We look for the share of Mo replaced by W at which the mean nearest-neighbour distance of CoIrMo6 (Pm-3) equals 2.5059 Å, allowing a tolerance of 0.0020 Å. The answer comes from calculations with PET-OMat-S in UPET. Calculations are available only at the following settings: 0, 33.3, 50, 83.3 and 100 %.

The search starts at 33.3 %, and the value there is 2.5138 Å.

That lies too high. To learn which way the value moves, a second run is made at 50 %. It gives 2.5234 Å.

The last step went the wrong way, so the next run is on the other side, at 0 %. It gives 2.5053 Å.

Since this lies within the tolerance, the search is finished.

An interpolation between the runs puts the exact value of 2.5059 Å at about 2.4 %.